Worked exercise: finding the biaxial strain in the (001) plane that gives ScAl2GaN4 (Pm) a chosen volume per atom

Problem: at which biaxial strain in the (001) plane does the volume per atom of ScAl2GaN4 (Pm) reach 11.64 Å³, within 0.02 Å³? We answer this with calculations using PBE in VASP 6.6.1. Only the settings -1.6, -0.8, 0, +0.8 and +1.6 % are available for the calculations.

Step 1: run at -0.8 %. The value is 11.77 Å³.

The value so far is too high. We know that stretching a crystal usually gives it more volume. This tells us which side to search. The next setting is -1.6 %, and it gives 11.65 Å³. The tolerance is met. The search took two runs.